## CsBr (rock salt): setting the density by biaxial strain in the (001) plane

Using MACE with MACE-MPA-0, runs for CsBr (rock salt) at different values of biaxial strain in the (001) plane are made until the density comes within 0.010 g/cm³ of 3.753 g/cm³. Available settings for the runs: -4.5, -3, -1.5 and 0 %, and no others.

A first run is made at 0 % and gives 3.577 g/cm³. With the value too low and the fact that stretching a crystal usually lowers its density, -1.5 % is the next setting to run. It yields 3.664 g/cm³. Fitting a straight line to the last pair of runs points to about -3.0 %. At -3 %, the nearest setting on offer, the result is 3.753 g/cm³. This meets the tolerance. Search finished.